BaO (NiAs type), median optical transition energy. Want 9.143 eV, within 0.005 eV. Will scan biaxial strain in the (11-20) plane. r2SCAN (shifted to the G0W0@PBEsol gap) calculations in VASP. The available settings are -2.4, -1.6, -0.8 and 0 %. Nothing in between can be run.

First run at −0.8 %: 9.096 eV. Too low. Probe at −2.4 % to find the direction. It gives 9.152 eV.

Between −2.4 % and −0.8 %, then. Ran −1.6 %. Result: 9.129 eV. None of the settings gives a result within the tolerance. The target, 9.143 eV, lies between the results of the neighbours −2.4 % and −1.6 %. −2.4 % is nearest, with 9.152 eV. A straight line between them gives about −2.09 % at the target.